Screening crystals of three elements by band gap

Task: find, among 13 crystals of three elements, a crystal whose band gap is 1.87 eV (tolerance 0.20 eV). Method: HSE06@PBE, program: GPAW 26.7.0, one candidate per run. The structures used here are those relaxed with PBEsol.

The following table lists the mean atomic mass of the candidates, which is known beforehand.

```
candidate         mean atomic mass (u)
AlHO2 (Pa-3)                      15.0
Al4As3P (P-43m)                   45.5
Si3GeO8 (Cmmm)                    23.7
Mg4TeSe3 (P-43m)                  57.7
AlGaS3 (Pmn2_1)                   38.6
MgZn3O4 (Cc)                      35.6
NbAg3Se4 (P-42m)                  91.6
Bi2TeO6 (R-3)                     71.3
Rb2GeF6 (P-3m1)                   39.7
RbInS2 (I-42d)                    66.1
CaMg3S4 (Pm-3m)                   30.2
ZrSiO4 (Imm2)                     30.6
SiSn3O8 (C2/m)                    42.7
```

Among crystals of three elements, a higher mean atomic mass has mostly gone with a smaller band gap in earlier results. The search uses this as a guide. Bi2TeO6 is calculated first and gives 4.05 eV. Since the value exceeds the target, we move to a higher mean atomic mass and take NbAg3Se4, whose mean atomic mass is 91.6 u. The result is 1.76 eV. NbAg3Se4 meets the target with 1.76 eV, after two runs.